### Finding a crystal with a target effective electron mass among crystals that contain phosphorus

The task: among 11 crystals that contain phosphorus, find one with an effective electron mass of 0.398 mₑ, within 0.050 mₑ. Each candidate takes an r2SCAN calculation in the unnamed code, run one after another.

Each candidate's minimum direct gap is known from earlier calculations and is shown below.

| candidate | structure | minimum direct gap (eV) |
|---|---|---|
| Ga3AsP2O12 | C2 | 4.7 |
| VFeP | half-Heusler | 1.3 |
| Y4PIO4 | C2/m | 1.1 |
| PbP2H5CI3 | Amm2 | 1.7 |
| Al6As5P | P3m1 | 2.3 |
| In3As2P | Pmm2 | 0.4 |
| Ag3P | ReO3 type | 1.4 |
| Al3Ga2AsP4 | R3m | 2.1 |
| Li2TaPO6 | R-3 | 4.5 |
| In3AsP2 | P-4m2 | 0.7 |
| Bi4PIO4 | C2/m | 0.7 |

In earlier results for crystals that contain phosphorus, the effective electron mass mostly rises with the minimum direct gap, so a larger minimum direct gap points to a larger effective electron mass. This guides our choice.

First comes Al3Ga2AsP4: 0.342 mₑ.

That is too low, so the next crystal should have a larger minimum direct gap: Al6As5P, with 2.3 eV. It gives 0.391 mₑ.

So this is the crystal we wanted, found after two runs.